Calculations with PBE+D3(BJ) in VASP are used, one candidate at a time, to find which of 12 point defects in crystals that contain niobium has a change in volume per atom of −0.689 % to within 0.100 %. The table below lists the distance to the site's neighbours of each candidate, taken from earlier calculations.

```json
[
  {"candidate": "KNbCl6", "crystal structure": "P2_1", "defect": "Ta-doped, cell of 32 atoms", "mean distance to neighbours (Å)": 2.37},
  {"candidate": "NbMoSe4", "crystal structure": "P-3m1", "defect": "25% Ta", "mean distance to neighbours (Å)": 2.58},
  {"candidate": "NbW3S8", "crystal structure": "P-6m2", "defect": "Sb-doped, cell of 36 atoms", "mean distance to neighbours (Å)": 2.77},
  {"candidate": "NbWTeS3", "crystal structure": "P3m1", "defect": "In-doped, cell of 24 atoms", "mean distance to neighbours (Å)": 2.60},
  {"candidate": "NbSeS", "crystal structure": "R3m", "defect": "8.33% P", "mean distance to neighbours (Å)": 2.45},
  {"candidate": "Nb4Se3S5", "crystal structure": "P3m1", "defect": "6.67% Cl", "mean distance to neighbours (Å)": 2.55},
  {"candidate": "NbMoSeS3", "crystal structure": "P3m1", "defect": "Te-doped, cell of 24 atoms", "mean distance to neighbours (Å)": 2.70},
  {"candidate": "Nb2CS2", "crystal structure": "R-3m", "defect": "25% Ta", "mean distance to neighbours (Å)": 2.35},
  {"candidate": "TiNbMo2S8", "crystal structure": "P3m1", "defect": "Fe-doped, cell of 36 atoms", "mean distance to neighbours (Å)": 2.32},
  {"candidate": "NbWMo2S8", "crystal structure": "P3m1", "defect": "Sc-doped, cell of 36 atoms", "mean distance to neighbours (Å)": 2.52},
  {"candidate": "NbWTeSe3", "crystal structure": "P3m1", "defect": "P-doped, cell of 24 atoms", "mean distance to neighbours (Å)": 2.44},
  {"candidate": "Nb2W2Se7S", "crystal structure": "Pm", "defect": "7.14% Sb", "mean distance to neighbours (Å)": 2.92}
]
```

Within point defects in crystals that contain niobium, earlier results show that the change in volume per atom is mostly larger where the distance to the site's neighbours is larger. This tendency guides the selection.

A first calculation for NbSeS with 8.33% P yields 1.278 %.

Since the value is too high, a crystal with a smaller distance to the site's neighbours is chosen next. This is Nb2CS2 with 25% Ta, with 2.35 Å, and it gives 0.435 %.

Too high a result points to a smaller distance to the site's neighbours, and Fe-doped TiNbMo2S8, at 2.32 Å, is calculated next, yielding −0.720 %.

With this result inside the tolerance, the search among crystals ends after three runs.